Calculations with HSE06 in the unnamed code were made, one candidate at a time, to find which of 10 crystals that contain lead had a minimum direct gap of 0.888 eV within 0.100 eV.

The table below lists the volume per atom of each candidate, taken from earlier calculations.

| candidate | volume per atom (Å³) |
|---|---|
| ScTaPb2O6 (P2_1/c) | 13.306 |
| BaPb3O4 (I4mm) | 22.684 |
| CdPbO3 (R-3) | 13.916 |
| SnPb6Se7 (R-3m) | 29.075 |
| SnPb6Te7 (R-3m) | 34.248 |
| PbTe (rock salt) | 34.607 |
| Ba4PbO5 (I4/m) | 20.401 |
| MgPb2S3 (P-3m1) | 23.495 |
| SnPb6S7 (R-3m) | 26.288 |
| ScTaPb2O6 (Fm-3m) | 13.396 |

Among crystals that contain lead, earlier results had shown that the minimum direct gap was mostly smaller where the volume per atom was larger. The candidates were picked with this in mind.

For SnPb6S7, the first candidate, the minimum direct gap came out as 0.653 eV.

The result was too low. Next came BaPb3O4, with a smaller volume per atom of 22.684 Å³, which gave 3.328 eV.

By a straight line through the last two points, the target lay at a volume per atom of about 25.971 Å³. Among the remaining candidates MgPb2S3 was nearest (23.495 Å³) and gave 1.382 eV.

Search stopped after three runs. The results and the guiding rule placed the volume per atom of the wanted crystal between 23.495 Å³ and 26.288 Å³. No candidate left untried had a volume per atom in that interval. Closest result: SnPb6S7, with 0.653 eV.